The question here is at which biaxial strain in the (110) plane the density of ScAl3 (Cu3Au type) reaches 3.18 g/cm³, within 0.01 g/cm³. We answer it with revPBE calculations in SIESTA. The settings available for a run are -4.5, -3, -1.5 and 0 %, and nothing in between.

Running at 0 % first, we obtain 2.98 g/cm³. The result so far is too low. Since stretching a crystal usually lowers its density, the next run moves to −1.5 %, which gives 3.05 g/cm³. Drawing a straight line through the last two points puts the target near −4.3 %. We run at −4.5 %, the closest setting we can use, and get 3.18 g/cm³. This is within the tolerance of the target, so the search stops here.